**A search over the pressure for a target volume per atom of SrTiAl2O6 (R32)**

The target is a volume per atom of 10.286 Å³ for SrTiAl2O6 (R32), with a tolerance of 0.020 Å³. The setting to be varied is the pressure. All runs use MACE-MPA-0 in MACE. Calculations are available only at the following settings: 0, 1.5, 3 and 6 GPa.

The first run, at 0 GPa, gives 10.402 Å³. The current value is too high. We recall that pressure lowers the volume per atom. This points to 3 GPa as the next setting, and the calculation gives 10.196 Å³. A straight line through the two latest results suggests about 1.7 GPa. Since 1.5 GPa is the nearest setting, we run there. It gives 10.296 Å³. This lies within the tolerance of the target, so the search ends.

The table gives every run from the steps above. Rows follow the order of calculation.

```
pressure (GPa)	volume per atom (Å³)
0	10.402
3	10.196
1.5	10.296
```